Question: what biaxial strain in the (010) plane gives TaWSi2Ge2 (C2/m) a mean nearest-neighbour distance of 2.685 Å, within 0.002 Å? Runs at several settings with PET-MAD-S 1.6 in UPET 0.3.1 answer it. The available settings are 0, +1, +2 and +3 %. Runs at other values are not possible.

We start at +1 % and obtain 2.696 Å.

So far the result is too high. From physics we know that stretching a crystal usually moves its atoms apart. Following that, the next run is at 0 %, which gives 2.684 Å. With this, the target 2.685 Å is met within the tolerance. The search is complete.